We want the pressure at which TiAl (WC type) has a maximum zone-centre phonon frequency without LO shift of 371.1 cm⁻¹. A deviation of up to 3.0 cm⁻¹ is acceptable. The calculations use PBEsol in VASP 6.6.1. Only the settings 0, 4, 8 and 12 GPa are open to us.

The starting point is 8 GPa. There the value is 377.3 cm⁻¹.

This value is too high. One run does not show which way to go. So a second run is made at 0 GPa, and it gives 343.9 cm⁻¹.

Between 0 GPa and 8 GPa the value crosses the target. So we choose 4 GPa next, which gives 361.6 cm⁻¹.

Consider the neighbours 4 GPa and 8 GPa. One result lies below 371.1 cm⁻¹, the other above. Both lie outside the tolerance. The closer of the two is 8 GPa, at 377.3 cm⁻¹. Drawing a straight line between them gives about 6.4 GPa for the target.